**Finding a crystal with a given band gap among crystals of space group P3m1 that contain sulfur**

Calculations with MS2 in GPAW were used to find, among 14 crystals of space group P3m1 that contain sulfur, one whose band gap is 2.062 eV, within 0.090 eV. One candidate was calculated at a time. All structures used here had first been relaxed with PBE.

The mean atomic mass is already known for every candidate and is listed below:

\begin{tabular}{lr}
\hline
candidate & mean atomic mass (u) \\
\hline
ZnHg2S3 & 94 \\
Zn2SeS & 60 \\
MgCd2SeS2 & 65 \\
ZnPb2S3 & 96 \\
Cd2HgSeS2 & 95 \\
Mg2ZnS3 & 35 \\
ZnCd3S4 & 66 \\
CuInS2 & 61 \\
Cd2SnSeS2 & 81 \\
MgZnCdS3 & 50 \\
Cd2SeS & 84 \\
ZnCd2S3 & 64 \\
Mg3Zn2CdS6 & 42 \\
ZnCd2SeS2 & 72 \\
\hline
\end{tabular}

Among crystals of space group P3m1 that contain sulfur, earlier results indicate that the band gap is mostly smaller where the mean atomic mass is higher. This served as a guide in the search. The first candidate taken was ZnCd2SeS2, and its band gap came out as 0.961 eV. To bring the result up, MgZnCdS3 was taken next, as its mean atomic mass of 50 u is lower. It gave 2.051 eV. The target of 2.062 eV is met within the tolerance, so this crystal is the one that was sought.